We want to find, among 17 crystals of space group R-3m, one with a formation energy of -0.345 eV/atom (within 0.080 eV/atom). Each candidate is calculated in turn using PBE in VASP. The table below lists the mean atomic mass of each candidate, which is known in advance.

| candidate | mean atomic mass (u) |
|---|---|
| Hf13Cr6Fe7 | 116.3 |
| CoNiMo4 | 83.6 |
| CoPtSe2 | 103.0 |
| RuRe | 143.6 |
| FeAg2O2 | 60.7 |
| Tb5Co2C6 | 75.7 |
| CrCuSe2 | 68.4 |
| Na2Ti3Cl8 | 36.4 |
| Cu5Pt2 | 101.1 |
| YSc2In2N5 | 47.8 |
| Dy2Y2Ga5Co9 | 76.8 |
| Sm2Co2Ru15 | 101.8 |
| CuAg2O2 | 62.3 |
| Mg2Al3InS8 | 35.8 |
| CrMoC2 | 43.0 |
| MnCuS2 | 45.7 |
| MgFeO2 | 28.0 |

To choose the next candidate, it helps that for crystals of space group R-3m a higher mean atomic mass has mostly gone with a higher formation energy in earlier results.

Starting with CoPtSe2, the calculated formation energy is -0.080 eV/atom. Since the result is too high, I moved to a crystal with a lower mean atomic mass, namely CoNiMo4 (83.6 u), which gives 0.622 eV/atom. With CoNiMo4 the value went the wrong way, contrary to the expected trend. The mean atomic mass clearly does not determine everything. Since the result is too high, I moved to a crystal with a lower mean atomic mass, namely Mg2Al3InS8 (35.8 u), which gives -1.076 eV/atom. From a straight line through the two most recent results, the target should sit at a mean atomic mass of about 56.4 u. The best match left is FeAg2O2 at 60.7 u, giving -0.637 eV/atom. A linear estimate based on the last two results points to a mean atomic mass of around 77.3 u. I took Dy2Y2Ga5Co9, whose mean atomic mass of 76.8 u is closest, and got -0.376 eV/atom. With this result the crystal counts as a match for -0.345 eV/atom, and no further candidates need to be checked.